At which biaxial strain in the (0001) plane does the strain normal to the plane of HfWS4 (P-6m2) come to −0.3 %, to within 0.1 %? This question is addressed through rev-vdW-DF2 calculations carried out in VASP. Only the settings -1.6, -0.8, +0.8 and +1.6 % are open to calculation in the present work.

The initial run was made at −0.8 % and produced 0.3 %. The value obtained so far is too high. Since a crystal that is stretched in a plane usually gets thinner across it, the next run was made at +0.8 %, which gives −0.3 %. The tolerance is met, and the search is accordingly closed.